Among 14 crystals of space group Pmmm, I looked for one with a shear modulus of 74.63 GPa, within 6.00 GPa, calculating the shear modulus with PET-MAD-S 1.6 in UPET for one candidate at a time. As a starting point, here are the volumes per atom of the candidates from earlier calculations.

```
candidate    volume per atom (Å³)
AlIn3Sb3As                 25.681
CdHg2SnTe4                 29.253
Sc2Cu3Ru3C2                12.983
Ta5AlC6                    10.870
CdHg2SnS4                  21.611
ZrNb3C4                    11.659
LiCdAu2Pt4                 16.024
BaLaAg10                   22.358
Y2Zn8InAg                  17.845
Sc3GaN4                    10.883
Cd2Sn2Te3S                 28.233
Ti3TaSi4                   14.759
CsCdIF2                    26.567
Ti2TaNbRu4                 15.302
```

For crystals of space group Pmmm, earlier results indicate that the shear modulus is mostly lower where the volume per atom is larger. The choice of candidates followed this. The search began with AlIn3Sb3As, which gave 26.86 GPa. As the value was too low, I moved to CdHg2SnS4, whose volume per atom of 21.611 Å³ is smaller. It gave 23.20 GPa. This went against the rule of thumb: with CdHg2SnS4, the value moved further from the target. Evidently the volume per atom is not the only factor, and I continued. To bring the value up, the next crystal needed a smaller volume per atom. I took LiCdAu2Pt4, with 16.024 Å³, and the result was 42.54 GPa. This value is too low. A smaller volume per atom was called for, so I chose Sc2Cu3Ru3C2, at 12.983 Å³, which gave 71.32 GPa. The target is met by Sc2Cu3Ru3C2, at 71.32 GPa, after four runs in all.